Target: a formation energy of -0.804 eV/atom, within 0.030 eV/atom, among 8 crystals that contain rhenium. Each candidate is calculated separately with optB88-vdW in CP2K. The mean atomic mass is already known for each candidate:

```json
[
  {"candidate": "ReMoS4", "structure": "Cm", "mean atomic mass (u)": 68.40},
  {"candidate": "Re2W2TeSe7", "structure": "Pm", "mean atomic mass (u)": 118.37},
  {"candidate": "Re4Te7S", "structure": "Cm", "mean atomic mass (u)": 139.17},
  {"candidate": "ReSeS", "structure": "R3m", "mean atomic mass (u)": 99.08},
  {"candidate": "ReWS4", "structure": "Pm", "mean atomic mass (u)": 83.05},
  {"candidate": "ReWSe2S2", "structure": "P-6m2", "mean atomic mass (u)": 98.69},
  {"candidate": "Re2Te3Se", "structure": "P2_1/m", "mean atomic mass (u)": 139.03},
  {"candidate": "NbRe3Se3S5", "structure": "P3m1", "mean atomic mass (u)": 87.40}
]
```

Past results on crystals that contain rhenium point one way. A higher mean atomic mass usually comes with a higher formation energy, and that helps decide what to try.

ReSeS goes first and comes out at -0.266 eV/atom.

Too high. Going to a lower mean atomic mass, I picked ReMoS4 (68.40 u), which gives -0.784 eV/atom.

So this crystal is the one, and no further candidates need checking.